Using VASP with PBEsol, several runs were made to find the biaxial strain in the (001) plane at which La3InN (Pm-3m) has a mean nearest-neighbour distance of 2.721 Å, allowing a difference of 0.003 Å. Calculations can only be carried out at the following settings: -3, -2, -1 and 0 %.

The search starts at 0 %, where the result is 2.742 Å.

Because stretching a crystal usually moves its atoms apart, and the value at this point is too high, it makes sense to move to -1 %. This run gave 2.722 Å. The result is within the tolerance, so the search is complete after two runs.